Search over 14 crystals that contain zinc for a band gap of 0.668 eV, within 0.090 eV. Method: HSEsol. Program: VASP. One candidate per run. Relaxation of the structures was done earlier, with PBE. The mean atomic mass of each candidate is already known:

```
candidate,structure,mean atomic mass (u)
ZnCdHgTe3,P3m1,127
Zn3Cd2TeSe4,Imm2,86
MgZnSeS,P3m1,50
HgZnTe2,P3m1,130
ZnIn6SiN8,P3m1,56
ZnPtF6,R-3,47
ZnCdO2,P-4m2,52
ZnSnN2,P-4m2,53
CaZn3O4,Pm,38
ZnCr2S4,spinel,43
ZnIn6GeN8,P3m1,59
Zn2SeS,P6_3mc,60
Zn3Te2Se,Cmc2_1,88
ZnIn6SnN8,P3m1,62
```

For crystals that contain zinc, earlier results indicate that the band gap is mostly smaller where the mean atomic mass is higher. The search uses this to decide which candidate to try.

First candidate: Zn3Cd2TeSe4, with 1.274 eV.

Above the target. A higher mean atomic mass is needed, so Zn3Te2Se comes next, with 88 u. Its result is 1.796 eV.

The rule of thumb fails for Zn3Te2Se. Its result lies further from the target. Other things than the mean atomic mass matter too. Search continues. As the value exceeded the target, the next candidate was ZnCdHgTe3, whose mean atomic mass was higher at 127 u. The result was 0.622 eV.

This is the crystal searched for. The search ends.